## Tuning the mean nearest-neighbour distance of Mg4TeSe3 (Cm): a search over thickness of a film with (010) faces

This entry records a search for the thickness of a film with (010) faces that brings the mean nearest-neighbour distance of Mg4TeSe3 (Cm) to 2.5342 Å, with a tolerance of 0.0010 Å. Each run uses PBEsol in VASP 6.6.1. Runs can be carried out at 4.3, 6.5, 8.6 and 10.8 Å, and nowhere in between.

A first run at 8.6 Å yields 2.5484 Å. This lies above the target. To establish the direction, a second run is carried out at 4.3 Å, which gives 2.5345 Å. The result is within the tolerance, and no further runs are needed.